At which biaxial strain in the (110) plane does Ba2TaInO6 (P4/mmm) reach a minimum direct gap of 3.832 eV, within 0.009 eV? Runs with HSE06@PBE in GPAW 26.7.0 answer this. All structures were relaxed with PBEsol before these calculations. Only -1.5, -1, -0.5 and 0 % are open for calculation.

Starting at 0 %: 3.876 eV. Run one sat at the edge of the available settings and came out too high. With one side left to search, −1 % is next. Result: 3.766 eV. The last two runs put the target at about −0.40 % on a straight line. The closest setting, −0.5 %, gives 3.829 eV. At −0.5 % the result, 3.829 eV, meets the target of 3.832 eV.